Selecting among crystals of space group Cmmm by formation energy

The task is to find which of 9 crystals of space group Cmmm has a formation energy of 0.53 eV/atom, within 0.10 eV/atom. The formation energy is computed with PBE in Quantum ESPRESSO 7.5, one candidate at a time.

The table below gives the known mean atomic mass of each candidate.

```
candidate   mean atomic mass (u)
TiNbO4                      34.1
VCrO4                       27.8
TaRu3C4                     66.5
Ta2MoO8                     53.3
BaSr2Ti3O9                  40.0
ZrSiS4                      41.3
Fe5Co3                      57.0
Ta2MoS8                     64.9
Ta2MoSe8                    99.1
```

In earlier results for crystals of space group Cmmm, candidates with a higher mean atomic mass mostly showed a higher formation energy. That trend guides the selection here.

First up is Fe5Co3, with a calculated formation energy of -0.04 eV/atom. Since the value is too low, the next choice is Ta2MoS8, whose mean atomic mass of 64.9 u is higher. It yields -0.44 eV/atom. With Ta2MoS8, the value moved further from the target, which the rule of thumb did not predict. Mean atomic mass alone is not enough, so we keep searching. Since the value is too low, the next choice is TaRu3C4, whose mean atomic mass of 66.5 u is higher. It yields 0.50 eV/atom. This crystal meets the target of 0.53 eV/atom within the tolerance, so it is the one we were looking for, found after three runs.